Searching crystals that contain zinc for a wanted bulk modulus

The target is a bulk modulus of 40.19 GPa, within 5.00 GPa, among 14 crystals that contain zinc. Each candidate's bulk modulus is calculated in turn with PBE in the unnamed code.

Earlier calculations already give the formation energy of every candidate. They are listed below.

```
candidate   structure  formation energy (eV/atom)
ZnPb2Te2Se      P-3m1                      -0.357
CsYZnTe3         Cmcm                      -1.121
MgZn3Sn2O8       R-3m                      -1.597
Zn6Te3SeS2       P31m                      -0.561
ZnHgSiSe4         I-4                      -0.444
Nb2ZnCdO7          C2                      -2.143
ZnBe3Te2S2        R3m                      -0.581
ZnIn2Se4          I-4                      -0.600
ScZn4InO7    P6_3/mmc                      -1.805
ZnSiAs2         I-42d                      -0.197
MgZnO2         Pmc2_1                      -2.027
BaCa3Zn2N4       Amm2                      -0.544
ZnHg2Te3         Imm2                      -0.258
Zn4AlInO7    P6_3/mmc                      -1.736
```

For crystals that contain zinc, earlier results show a lower bulk modulus mostly in those with a higher formation energy. The search follows this.

First candidate: ZnPb2Te2Se, giving 45.46 GPa. The value is too high, so a higher formation energy is needed. ZnHg2Te3, at -0.258 eV/atom, gives 36.73 GPa. This crystal is the one being sought, so the search ends after two runs.